### A target density among crystals with the half-Heusler structure

Using LAK in VASP, we calculate the density of 12 crystals with the half-Heusler structure one by one until a value of 3.7 g/cm³, within 0.2 g/cm³, turns up.

The mean atomic mass of each candidate is already known and listed below:

| candidate | mean atomic mass (u) |
|---|---|
| MgCuN | 34.0 |
| MgNiSb | 68.3 |
| LiAlSi | 20.7 |
| ScNiSb | 75.1 |
| SrHF | 35.9 |
| TiPtSi | 90.3 |
| TaNiSi | 89.2 |
| LiZnAs | 49.1 |
| AlCoPt | 93.7 |
| LuNiSb | 118.5 |
| MgCuSb | 69.9 |
| MgAgN | 48.7 |

Earlier results for crystals with the half-Heusler structure show that those with a higher mean atomic mass mostly have a higher density. We use this to guide the choice.

For LiAlSi, the first crystal calculated, the density is 2.0 g/cm³. That's too low, so next is a crystal with a higher mean atomic mass: SrHF, at 35.9 u. It gives 3.6 g/cm³. The value is within the tolerance, so the search ends with this crystal after two runs.